Here's the question: at which biaxial strain in the (001) plane does the mean nearest-neighbour distance of ZnS (zinc blende) reach 2.3164 Å, to within 0.0010 Å? We answer it with PBEsol calculations in GPAW. The runs available to us cover -0.8, 0, +0.8 and +1.6 %, and nothing in between.

Our first run is at +1.6 %, and it returns 2.3285 Å.

Here is the reasoning. The value is too high, and stretching a crystal usually moves its atoms apart. Following that, we pick 0 % and get 2.3187 Å.

The last step helped, but only partly, so we push on to -0.8 % and get 2.3139 Å.

No available setting works. The target of 2.3164 Å lies between the results for -0.8 % and 0 %, two neighbouring settings, yet both miss the tolerance. Of the two, 0 % is closest with 2.3187 Å. Drawing a line between them, we would hit the target near -0.38 %.